**Setting the minimum direct gap of ZrO2 (P4_2/nmc) by variation of strain along [001] under uniaxial stress**

Target: minimum direct gap of ZrO2 (P4_2/nmc) equal to 3.904 eV, within 0.007 eV. The strain along [001] under uniaxial stress needed is found from PBEsol calculations in SIESTA 5.4.2. No settings other than -1, 0, +1 and +2 % can be run.

A first run at 0 % gives 4.005 eV. Result too high. A second setting, -1 %, is tested to fix the direction. It gives 3.906 eV. This meets the target of 3.904 eV within the tolerance. No further runs were made.